## Strain along [001] under uniaxial stress as a handle on the transverse strain of Na2MgSe2 (Ibam)

At which strain along [001] under uniaxial stress does the transverse strain of Na2MgSe2 (Ibam) reach 0.52 %, to within 0.05 %? We answer this with LDA calculations in SIESTA. The set of possible settings is limited to -2.4, -1.2, +1.2 and +2.4 %.

Starting at +2.4 %, we get -0.47 %. The value so far is too low. Since a crystal that is stretched in one direction usually shrinks across it, the next run uses +1.2 %, which gives -0.24 %. From the last two runs, a linear estimate places the target at about -2.8 %. At -2.4 %, the nearest available setting, we obtain 0.51 %. This is within the tolerance, so the search ends here.

The table below lists every run described above, in the order in which it was made.

```
strain (%)  transverse strain (%)
2.4                         -0.47
1.2                         -0.24
-2.4                         0.51
```